The target is a density of 6.648 g/cm³ for HfSi2GeO8 (Imm2), within 0.020 g/cm³, and the setting to be found is the biaxial strain in the (001) plane. All runs use PET-MAD-S 1.6+D3(BJ) in UPET. The available settings are limited to -2, -1, 0, +1 and +2 %, and no runs are possible between or beyond them.

Starting at 0 %, the calculation gives 6.463 g/cm³. So far the result is too low. It is known that stretching a crystal usually lowers its density, and this points to -1 % as the next setting. That run gives 6.557 g/cm³. Drawing a straight line through the last two results gives about -2.0 % for the target. The closest setting that can be run is -2 %. It gives 6.650 g/cm³. That result is close enough to 6.648 g/cm³, and the search stops.